Finding the right ionisation energy among films that contain oxygen

To find which of 10 films that contain oxygen reached an ionisation energy of 3.815 eV, within 0.200 eV, candidates were calculated singly with r2SCAN in the unnamed code. The table below shows the mean nearest-neighbour distance for every candidate, taken from earlier calculations.

```
candidate        crystal structure    film  mean nearest-neighbour distance (Å)
GeSnO4(001)                 P2_1/c   5.1 Å                                 1.85
Ba2ZrO4(100)                I4/mmm  10.4 Å                                 2.24
CrIn2TeO8(010)                Cmmm   3.4 Å                                 1.97
Li2O(001)                     Pnma   8.7 Å                                 1.88
HfGeO4(001)                 I4_1/a  10.6 Å                                 1.83
MgVO3(110)                    Cmcm  18.6 Å                                 1.80
ScAl2InO6(001)              P2_1/c   7.7 Å                                 1.83
CdSO4(100)                  Pmn2_1   6.5 Å                                 1.60
Ba2CuP2O8(001)                C2/m  13.2 Å                                 1.73
ScIn2Cu3O6(010)               C2/m   9.8 Å                                 1.89
```

Previous calculations on films that contain oxygen had shown a tendency for the ionisation energy to be lower when the mean nearest-neighbour distance was larger. That tendency guided which candidate came next. First came ScAl2InO6(001), and its ionisation energy turned out to be 6.126 eV. The value was too high, pointing to a larger mean nearest-neighbour distance. The next candidate, CrIn2TeO8(010) with 1.97 Å, gave 6.362 eV. Contrary to the rule of thumb, CrIn2TeO8(010) took the value further from the target. The mean nearest-neighbour distance alone did not decide the outcome, and the search continued. Since the value was above the target, Ba2ZrO4(100) was tried next, with a larger mean nearest-neighbour distance of 2.24 Å. The result was 3.859 eV. This crystal met the target, and the search ended there.